Out of 10 crystals of space group I4mm that contain bromine, the goal is one with a volume per atom of 40.89 Å³, within 0.40 Å³. Candidates are calculated one after another with PBEsol in VASP 6.6.1.

For each candidate the mean atomic mass is already available:

```
candidate     mean atomic mass (u)
Cs2InAgBrCl5                 74.57
Cs2SnI4BrCl                 111.94
Cs2InAgBr5Cl                 92.35
K2SnI4BrCl                   91.10
Cs2SnBr5Cl                   91.06
Rb2SnI4BrCl                 101.40
Hg2IBr                      152.00
Cs2TeBrCl5                   72.29
Rb2InAgBr5Cl                 82.86
Cs3RbI2Br2                  112.23
```

Among crystals of space group I4mm that contain bromine, a higher mean atomic mass has mostly gone together with a larger volume per atom in earlier results, and we can use that to pick candidates. For Cs2SnI4BrCl, the first one tried, the volume per atom is 40.24 Å³. We are below the target, so I chose Cs3RbI2Br2, which has a higher mean atomic mass (112.23 u). The calculation gives 41.04 Å³. So this crystal is the one, found after two runs.